Our target is a volume per atom of 49.53 Å³ for Rb2Te (antifluorite), within 0.03 Å³. We vary the strain along [001] under uniaxial stress and calculate each setting with PET-OMAD-S in UPET. At present the workflow accepts just the settings -3, -2, -1 and 0 %.

The first run, at 0 %, gives 49.93 Å³.

The last run leaves the value too high. It is known that stretching a crystal usually gives it more volume. Accordingly, the next run takes −1 %, giving 49.72 Å³.

By a linear estimate, the target lies at about −1.9 %. The run at −2 %, the nearest available setting, gives 49.52 Å³.

This is within the tolerance, so the search ends.